## CaO (rock salt): finding the pressure that gives a chosen maximum zone-centre phonon frequency without LO shift

Using PBEsol in VASP 6.6.1, I searched for the pressure that brings the maximum zone-centre phonon frequency without LO shift of CaO (rock salt) to 274.67 cm⁻¹, within 3.00 cm⁻¹. Runs can be done at 0, 4, 8 and 12 GPa and at no other setting.

My first run was at 4 GPa. It gave 299.78 cm⁻¹. The result lies above the target, but one run says nothing about the direction, so I added a run at 0 GPa. That gave 276.69 cm⁻¹. Since this lies within the tolerance, no further runs were needed. The search took two runs in total.